We're looking among 16 crystals of space group Pmm2 that contain nitrogen for one with a mean nearest-neighbour distance of 1.8383 Å, to within 0.0200 Å. We work through them one by one, using PBE in CP2K.

We already have the mean atomic mass for every candidate, listed below.

```
candidate	mean atomic mass (u)
AlBAsN	31.68
VWN2	65.70
HfTiTa2N4	80.54
AlInSbN	69.39
In6As4PN	86.13
AlGaAsN	46.41
NbWCN	75.69
TaNb3CN3	64.21
AlIn3SbN3	66.90
AlGaPN	35.42
TaMoN2	76.23
Sn2TeN	94.76
AlGaSbN	58.12
TiWN2	64.93
YScAlInN4	41.46
AlGa2InAs2N2	57.39
```

So to pick the next candidate, we lean on what earlier results show for crystals of space group Pmm2 that contain nitrogen: those with a higher mean atomic mass mostly have a larger mean nearest-neighbour distance.

Our first calculation is for TaNb3CN3, and it gives 2.2231 Å. The value being too high, the search turns to AlBAsN, which has a lower mean atomic mass (31.68 u). Its calculated value is 1.8299 Å. That matches the target of 1.8383 Å within the tolerance, so this crystal is the one we wanted.